The aim here is to find the share of As replaced by Sb that gives AlGaInAs3 (Pm) a maximum zone-centre vibration frequency of 319 cm⁻¹ within 2 cm⁻¹. All calculations were done with PET-OMat-S+D3(BJ) in UPET. Only 0, 33.3, 66.7, 83.3 and 100 % can be used as settings.

Starting at 100 %, I obtain 311 cm⁻¹. The value from the first run, taken at an end of the range, was too low. The settings left to try all lie on the same side of it. Of these, 83.3 % is next, with a result of 320 cm⁻¹. This is within the tolerance of the target, so I stopped the search here.